The question is which biaxial strain in the (001) plane brings the density of TiSiO4 (Cmmm) to 4.182 g/cm³, within 0.009 g/cm³. Calculations with PBEsol in VASP answer it. The set of possible settings is limited to -1.5, -0.75, 0, +0.75 and +1.5 %.

First setting: -1.5 %. Result: 4.339 g/cm³. So far the result is too high. Since stretching a crystal usually lowers its density, the next setting is 0 %. It gave 4.249 g/cm³. The last step went the right way, but not far enough. The next run goes further, to +0.75 %. It gives 4.204 g/cm³. The value improved but still misses the target. The search moves on to +1.5 % and gets 4.158 g/cm³. No available setting hits 4.182 g/cm³ within the tolerance. The target lies between the results for +0.75 % and +1.5 %. The closest is +0.75 %, with 4.204 g/cm³. Interpolating linearly between +0.75 % and +1.5 % gives about +1.11 %.